### Which strain along [0001] under uniaxial stress gives MgZnSe2 (P3m1) the right volume per atom

So, for MgZnSe2 (P3m1): which strain along [0001] under uniaxial stress brings its volume per atom to 24.41 Å³, to within 0.01 Å³? We'll work it out with PBEsol, using VASP 6.6.1. Keep in mind that the choices are 0, +0.75, +1.5 and +2.25 %. We can't do a run at any other setting.

The first run, at +2.25 %, gives 24.49 Å³.

The value so far is too high, and we know that stretching a crystal usually gives it more volume. That points us to +1.5 %, which gives 24.41 Å³.

This is close enough to 24.41 Å³, within the tolerance, so the search is done after two runs.